### Target volume per atom of Ta4VC5 (R-3m): determination of the biaxial strain in the (0001) plane

The biaxial strain in the (0001) plane is sought at which Ta4VC5 (R-3m) has a volume per atom of 11.092 Å³ within 0.020 Å³. Each run is a PBE calculation in VASP 6.6.1. Settings other than -1, 0, +1 and +2 % are not available.

Starting at 0 % gives 10.819 Å³. With the value too low and given that stretching a crystal usually gives it more volume, the next run uses +1 %. It gives 10.953 Å³. A straight line through the last two runs reaches the target at about +2.0 %. The nearest available setting, +2 %, gives 11.087 Å³. The target 11.092 Å³ is met within the tolerance, which ends the search after three runs.